# The band gap of crystals that contain calcium and a search for a target value

We have 10 crystals that contain calcium to choose from. We want one with a band gap of 0.9 eV, give or take 0.1 eV. Each candidate is calculated in turn with HSE03 in VASP. Before these calculations, the structures had been relaxed with PBE.

The mean atomic mass is already known for every candidate. Here it is:

| candidate | structure | mean atomic mass (u) |
|---|---|---|
| CaMoGeO6 | P312 | 33.85 |
| CaMnTe2 | C2/m | 87.55 |
| K5Ca2P3 | I4/mmm | 36.86 |
| K5SrCaP3 | I-4m2 | 41.61 |
| Ca2ScRuO6 | R-3 | 32.22 |
| CaTi4Se8 | R-3m | 66.41 |
| SrCaMg2H8 | P-3m1 | 15.36 |
| CaGe2 | CdI2 type | 61.78 |
| CaTi4S8 | R-3m | 37.54 |
| SrCaScRuO6 | R3 | 36.97 |

We can lean on earlier results for crystals that contain calcium. In those, crystals with a higher mean atomic mass mostly had a smaller band gap. The choice follows this trend.

The first candidate is CaTi4Se8. Its band gap comes out as 0.0 eV. That is too low. So next we pick a crystal with a lower mean atomic mass: K5SrCaP3, at 41.61 u. It gives 0.9 eV. This is the crystal we were looking for.